## Candidates among crystals of space group Cm that contain arsenic for a required minimum direct gap

Which of 9 crystals of space group Cm that contain arsenic has a minimum direct gap of 0.53 eV, within 0.05 eV? The minimum direct gap is calculated with LDA in GPAW, one candidate at a time. Prior to these calculations, all structures were relaxed using r2SCAN. The mean atomic mass of each candidate is already known and is listed below.

| candidate | mean atomic mass (u) |
|---|---|
| Al3GaIn2As3P3 | 58.17 |
| Ga4As3F3 | 56.07 |
| Ga6SbAs2P3 | 65.24 |
| In8AsP7 | 75.64 |
| Al2Ga2AsP3 | 45.16 |
| Al8AsP7 | 31.72 |
| AlGa2As3 | 65.20 |
| Al2InSb2As | 81.20 |
| Ga8AsP7 | 53.10 |

Earlier results for crystals of space group Cm that contain arsenic show that a higher mean atomic mass mostly goes with a smaller minimum direct gap. This is used to guide the choice of candidates.

Starting with In8AsP7, the result is 0.23 eV. As the value lies below the target, Ga6SbAs2P3 is selected, having a lower mean atomic mass of 65.24 u. It gives 0.24 eV. The value falls short of the target. Next, Al3GaIn2As3P3 is chosen for its lower mean atomic mass (58.17 u), and 1.15 eV is obtained. A straight line through the last two results puts the target at a mean atomic mass of about 62.99 u. Of the remaining candidates, AlGa2As3 comes nearest (65.20 u) and gives 0.63 eV. On the basis of the results obtained and the rule by which the search was guided, the wanted crystal is expected to have a mean atomic mass between 65.20 u and 65.24 u. No untried candidate falls within this range, and the search is therefore closed without a match. The closest result, 0.63 eV, was obtained for AlGa2As3.